### Matching a required band gap within a set of crystals of space group P-43m that contain sulfur

Among 10 crystals of space group P-43m that contain sulfur, we look for one whose band gap is 0.96 eV, to within 0.05 eV. Each candidate is calculated in turn with WC, using SIESTA. We begin from the volume per atom of the candidates, available from earlier calculations and listed below.

<table>
<tr><th>candidate</th><th>volume per atom (Å³)</th></tr>
<tr><td>ZnCd3S4</td><td>23.50</td></tr>
<tr><td>Zn4TeS3</td><td>21.76</td></tr>
<tr><td>Zn4Te3S</td><td>26.27</td></tr>
<tr><td>Cd4Se3S</td><td>26.96</td></tr>
<tr><td>VCu3S4</td><td>18.96</td></tr>
<tr><td>Cd4SeS3</td><td>25.26</td></tr>
<tr><td>Hg4SeS3</td><td>26.92</td></tr>
<tr><td>Hg4Se3S</td><td>28.83</td></tr>
<tr><td>TaCu3S4</td><td>20.43</td></tr>
<tr><td>Hg4Te3S</td><td>31.36</td></tr>
</table>

Earlier results for crystals of space group P-43m that contain sulfur show that those with a larger volume per atom mostly have a smaller band gap. This guides the choice of the next candidate. We begin with Cd4Se3S and obtain 0.71 eV. Too low. Following the rule of thumb, we choose Cd4SeS3, whose volume per atom of 25.26 Å³ is smaller, and find 0.99 eV. Its result lies within the tolerance of the target, so this is the crystal sought, found after two runs.